Which biaxial strain in the (001) plane gives WMoSb2P2 (Cm) a mean nearest-neighbour distance of 2.526 Å, within 0.002 Å? Calculations with PBEsol, carried out in CP2K, settle this. The accessible settings are limited to -2.4, -1.2, 0, +1.2 and +2.4 %.

Starting at 0 %, the calculation returns 2.507 Å. So far the value is too low. The relevant fact is that stretching a crystal usually moves its atoms apart. Accordingly, +2.4 % is tried next. Its result is 2.525 Å. This lies within the tolerance of the target, and the search ends.